**Ti5Nb2C3N4 (R3m): finding the right pressure for a target volume per atom**

What pressure puts the volume per atom of Ti5Nb2C3N4 (R3m) at 10.106 Å³? Within 0.030 Å³ is good enough. We try settings one by one with SevenNet-0 in SevenNet. We can't pick any setting we like. We can run at 0, 4, 8 and 16 GPa, and only there.

First run: 0 GPa. Result: 10.236 Å³.

Our value is too high. Because pressure lowers the volume per atom, the next step is 4 GPa. It gives 10.096 Å³. That is within the tolerance. We stop here.